Among 9 crystals of space group P6_3mc, a maximum zone-centre phonon frequency without LO shift of 222.97 cm⁻¹ (tolerance 40.00 cm⁻¹) is sought. Each candidate is calculated in turn with PBE using VASP. Earlier calculations give the volume per atom of each candidate:

```
candidate  volume per atom (Å³)
HfGeO4                     25.7
CdS                        26.2
CaHClO                     16.4
SiC3                        8.2
LiRuN                      12.7
Hg2SeS                     28.9
MgCdSe2                    28.4
SrIn2SbP                   31.0
TiSiC2                     11.8
```

In earlier results for crystals of space group P6_3mc, the maximum zone-centre phonon frequency without LO shift is mostly lower when the volume per atom is larger. This is used to choose the next candidate.

1. For HfGeO4, the first candidate, the maximum zone-centre phonon frequency without LO shift comes out as 995.21 cm⁻¹.
2. The value is above the target, so SrIn2SbP comes next. Its volume per atom, 31.0 Å³, is larger, and its result is 231.13 cm⁻¹.

This crystal meets the criterion, so no further candidates are checked.